Which of these 11 films that contain silicon reaches a minimum direct gap of 0.415 eV? A miss of up to 0.100 eV is allowed. We compute the minimum direct gap of one candidate after another, using PBEsol in Quantum ESPRESSO. Below is the mean nearest-neighbour distance for each candidate. These values come from earlier calculations.

```
candidate        crystal structure                    film  mean nearest-neighbour distance (Å)
ZrSi3O8(010)                  Cmmm                   9.5 Å                               1.7747
Y2HfSiO7(010)                   Cm                   4.6 Å                               1.8479
HfSiO4(110)               I4_1/amd                  11.6 Å                               1.7161
CdAg2SiTe4(100)              I-42m                   9.4 Å                               2.6018
ZnSiO3(001)                   C2/m                  11.0 Å                               1.7685
CaMgSi(010)                      –  9 Å, Mg at the surface                               2.7604
Li2SiO3(110)                Cmc2_1                   4.7 Å                               1.6893
SiGeO4(010)                     Pc                  21.2 Å                               1.6532
ZrSiO4(110)                  F-43m                   8.8 Å                               1.6721
ZnSiP2(11-20)                  R3m                   7.5 Å                               2.2224
SiGeN2O(001)                  P2_1                   9.6 Å                               1.7009
```

For films that contain silicon, earlier results link mean nearest-neighbour distance and minimum direct gap. Where the mean nearest-neighbour distance is larger, the minimum direct gap is mostly smaller. That steers the search.

1. We begin with Y2HfSiO7(010). It gives 3.469 eV.
2. This is above the target. Next comes CaMgSi(010), whose mean nearest-neighbour distance is larger: 2.7604 Å. It gives 0.370 eV.

This is the crystal we were looking for.